At which biaxial strain in the (001) plane does the band gap of TiSiO4 (C2) reach 3.691 eV, within 0.006 eV? This is determined by calculations with PBE in VASP. Runs are possible only at the following settings: 0, +0.5, +1 and +1.5 %.

A first run at 0 % gives 3.807 eV. The first run was made at an end of the available range and gave a value that was too high, so only settings on one side remain. +0.5 % was run next and gave 3.778 eV.

The value moved toward the target without reaching it. At +1 %, further along, 3.744 eV is obtained. By a straight line through the two latest results, the target lies at about +1.78 %. The run at +1.5 %, nearest to it, gives 3.694 eV. This is within the tolerance, and the search ends.